# Tuning the transverse strain of Zn3P2O8 (C2/c) by strain along [001] under uniaxial stress

The aim was to find the strain along [001] under uniaxial stress at which the transverse strain of Zn3P2O8 (C2/c) came to -0.3 %, within 0.1 %. The runs used PBE in VASP. Only a fixed set of settings was available for the simulations: -2.4, -1.2, +1.2 and +2.4 %.

The initial run was made at -2.4 % and gave 0.6 %. The value so far was too high. Since a crystal that is stretched in one direction usually shrinks across it, the next run used +1.2 %, which gave -0.3 %. With that, the target of -0.3 % was met, and the search stopped.